# Finding the pressure at which CdS (zinc blende) reaches a wanted mean nearest-neighbour distance

At which pressure does the mean nearest-neighbour distance of CdS (zinc blende) reach 2.41 Å, within 0.01 Å? We answer this with LDA calculations in GPAW. Runs can be performed at 0, 2, 4, 6 and 8 GPa, but not at any intermediate setting.

A first run at 2 GPa gives 2.47 Å. So far the value is too high. We know that pressure usually brings the atoms closer together, so the search continues with 6 GPa and obtains 2.43 Å. A linear estimate from the last two results points to about 8.0 GPa, so we run at 8 GPa and obtain 2.41 Å. That result meets the target of 2.41 Å within the tolerance, and we stop after three runs.